### Search of crystals of space group Pn-3m for a given formation energy

Target: a formation energy of -0.533 eV/atom within 0.020 eV/atom, among 9 crystals of space group Pn-3m. Each candidate is calculated in turn with SevenNet-0 in SevenNet.

The table gives the mean atomic mass, already known, for every candidate.

```
candidate   mean atomic mass (u)
Cu2O                        47.7
Mg3As2                      44.6
Mg3Sb2                      63.3
Sn3Bi2                     154.8
Mg3P2                       27.0
Zn3P2                       51.6
Mg3Bi2                      98.2
V2MnGa2Ni3                  59.0
Cd3Bi2                     151.0
```

Earlier results for crystals of space group Pn-3m show that a higher mean atomic mass mostly goes with a higher formation energy. This guides the choice among the candidates.

Zn3P2 comes first and gives -0.049 eV/atom. This is too high, so a crystal with a lower mean atomic mass comes next: Mg3P2, with 27.0 u. It gives -0.521 eV/atom. The value falls inside the tolerance, so the search stops with this crystal.